A sequence of runs with PBEsol in VASP 6.6.1 is carried out to identify the strain along [001] under uniaxial stress at which the mean nearest-neighbour distance of Al3Sb2As (Cmcm) equals 2.6990 Å within 0.0006 Å. The settings considered here are restricted to -2.4, -1.2, 0, +1.2 and +2.4 %.

At 0 %, a value of 2.6953 Å is obtained. It is known that stretching a crystal usually moves its atoms apart. With the current value too low, the calculation was therefore repeated at +2.4 %, which yielded 2.7019 Å.

A linear estimate from the last two runs places the target near +1.3 %. The closest setting available is +1.2 %, and it yields 2.6986 Å. With this value, the target of 2.6990 Å is met within the tolerance, so the search was ended after three runs.